Calculations with LDA in VASP 6.6.1 were used to determine at which number of layers the band gap of BN (P-6m2) came to 4.26 eV, within 0.02 eV. The calculations were restricted to the settings 1, 2, 3 and 5 layers, and no other values were accessible.

A first run was made at 1 layer and gave 4.60 eV. Since the first run was at the limit of the range and gave too high a value, every remaining candidate lay on one side of it. The following run used 2 layers and returned 4.32 eV. The result had moved towards the target but fell short, and the next run, at 3 layers, gave 4.27 eV. This met the target within the tolerance, which concluded the search.

For reference, the runs were gathered in the following table in chronological order.

```
layers,band gap (eV)
1,4.60
2,4.32
3,4.27
```